Goal for TiSnPb2O6 (Amm2): find the biaxial strain in the (001) plane at which its mean nearest-neighbour distance reaches 2.0605 Å, within 0.0008 Å. We calculate this with WC in SIESTA. The available settings are limited to -1, -0.5, 0, +0.5 and +1 %, and the answer must be sought among these.

At 0 % the first run comes out at 2.0646 Å.

The value so far is too high. Since stretching a crystal usually moves its atoms apart, the next run uses -0.5 %, which gives 2.0609 Å.

This falls within the tolerance of the target, and the search ends after two runs.